## The biaxial strain in the (0001) plane at which Ti2CN (R-3m) reaches a target volume per atom

We ask at which biaxial strain in the (0001) plane the volume per atom of Ti2CN (R-3m) reaches 9.829 Å³, within 0.020 Å³. We answer this with PET-OMAD-S calculations in UPET. Calculations are available only at 0, +1, +2 and +3 %.

We start at 0 %. This gives 9.559 Å³.
The current result is too low. It is known that stretching a crystal usually gives it more volume. This points to +2 %, which yields 9.825 Å³.
This agrees with the target within the tolerance, and the search ends.